We ask what strain along [0001] under uniaxial stress brings the density of AlGa2InSb4 (R3m) to 5.007 g/cm³, allowing a deviation of 0.005 g/cm³. The answer is sought through calculations with SevenNet-0 in SevenNet. Runs are possible at no settings other than -3, -1.5, 0, +1.5 and +3 %, so the question can be answered only to within the spacing of this set.

The first run, at 0 %, gives 5.030 g/cm³. It is known that stretching a crystal usually lowers its density. With the current value too high, this fixes the side on which the search must continue, and the run with +1.5 % returned 5.004 g/cm³. This meets the target 5.007 g/cm³ within the tolerance, which concludes the search after two runs. Interpolating between the runs, one would reach exactly 5.007 g/cm³ at about +1.33 %.